I want to find the pressure at which HfSnO4 (I4_1/a) has a minimum direct gap of 3.255 eV, within 0.020 eV. For this I use PBEsol in SIESTA 5.4.2. The crystal structures had been relaxed beforehand with a different method, r2SCAN. For this question I work with the settings 0, 4, 8 and 12 GPa only, because those are the ones at which a run can be done.

At 0 GPa I obtain 3.134 eV.
My first run used a setting at one end of the range, and the value came out too low. That leaves settings on one side only, so I try 4 GPa next, which gives 3.266 eV.
That meets the target 3.255 eV within the tolerance, and I stop.
For exactly 3.255 eV, interpolation between the runs gives about 3.67 GPa.